Which of 8 crystals that contain arsenic has a band gap of 1.7 eV, within 0.1 eV? I calculate the band gap with r2SCAN in GPAW, one candidate at a time. Before these calculations, I relaxed the crystal structures with PBEsol.

Below, each candidate is listed with its mean atomic mass, which I already have.

| candidate | mean atomic mass (u) |
|---|---|
| AlGa2As2P (I-4m2) | 58 |
| Al2SbAs (Pmn2_1) | 63 |
| Al2In2SbAsP2 (Pm) | 68 |
| Ga4As3P (Pc) | 67 |
| PtAs2 (Pa-3) | 115 |
| CaAgAs (P-62m) | 74 |
| BaNi2As2 (C2/m) | 81 |
| Al4As3P (Amm2) | 45 |

The choice follows what earlier results show for crystals that contain arsenic, namely that the band gap tends to fall as the mean atomic mass rises. The first candidate is CaAgAs, with a band gap of 0.0 eV. Too low, so I move to a lower mean atomic mass and pick Al4As3P (45 u). The result is 1.7 eV. With this crystal the search is complete after two runs.